**Choosing the biaxial strain in the (001) plane that gives HfGeO4 (Cmmm) a wanted volume per atom**

This search concerns HfGeO4 (Cmmm) and its volume per atom. The target is 11.078 Å³, with a tolerance of 0.020 Å³. The setting to vary is the biaxial strain in the (001) plane, and the runs use LDA in SIESTA. The available settings are limited to -1, 0, +1 and +2 %.

A first calculation at +1 % yields 10.938 Å³. The current value is too low. From physics, stretching a crystal usually gives it more volume. The search therefore moves to +2 %. This run gives 11.090 Å³. The result lies within the tolerance. The search took two runs in total. An interpolation between the runs puts exactly 11.078 Å³ at about +1.92 %.